The goal is a band gap of 1.99 eV, with a tolerance of 0.08 eV, among 9 films that contain nitrogen. We work through them one by one with PBE calculations in VASP.

Each candidate's mean nearest-neighbour distance is already known from earlier calculations, and the table shows them.

```
candidate,crystal structure,film,mean nearest-neighbour distance (Å)
AlGaInN3(11-20),P3m1,9.9 Å,1.93
TaN(11-20),WC type,4.4 Å,2.12
ScGaN2(11-20),P3m1,10.2 Å,1.97
GaIn2N3(100),I-4m2,5.2 Å,2.03
AlB2N3(010),Cm,7.9 Å,1.53
TaW2CN2(010),Amm2,17.6 Å,2.17
YScAlN3(001),–,"13 Å, Y at the surface",2.10
Y2ScAlN4(11-20),R3m,8.2 Å,2.13
YIn2N3(001),Immm,5.0 Å,2.35
```

For films that contain nitrogen, the mean nearest-neighbour distance and the band gap have mostly moved in opposite directions in earlier results: a larger mean nearest-neighbour distance, a smaller band gap. That tells us where to look next.

The first candidate is GaIn2N3(100), which gives 0.45 eV. Since that's too low, we look for a smaller mean nearest-neighbour distance. For AlB2N3(010) the mean nearest-neighbour distance is 1.53 Å, and the result is 2.36 eV. The result is above the target, so we pick a crystal with a larger mean nearest-neighbour distance, namely AlGaInN3(11-20) at 1.93 Å, and get 0.95 eV. So where does that leave us? Going by the results so far and the rule we used to steer the search, the crystal we want should have a mean nearest-neighbour distance somewhere between 1.53 Å and 1.93 Å. None of the candidates we haven't tried yet falls in that window. The closest we got was AlB2N3(010), at 2.36 eV, so after three runs this is where the search ends without a match.